Finding the pressure that gives AlB3N4 (Imm2) a set band gap

At which pressure would the band gap of AlB3N4 (Imm2) come to 2.76 eV, within 0.02 eV? We answered this with r2SCAN+rVV10 runs in VASP. The available runs covered 0, 1, 2 and 4 GPa and no other settings.

We started at 0 GPa, which gave 3.06 eV. With the first run at one end of the range and its value too high, the remaining settings all lay on one side. We ran 2 GPa next and obtained 2.89 eV.

A straight line through the last two runs reached the target at about 3.5 GPa. The nearest available setting was 4 GPa, which gave 2.76 eV. It was within the tolerance, so the search stopped there.

The runs described above are summarised below in chronological order.

\begin{tabular}{lr}
\hline
pressure (GPa) & band gap (eV) \\
\hline
0 & 3.06 \\
2 & 2.89 \\
4 & 2.76 \\
\hline
\end{tabular}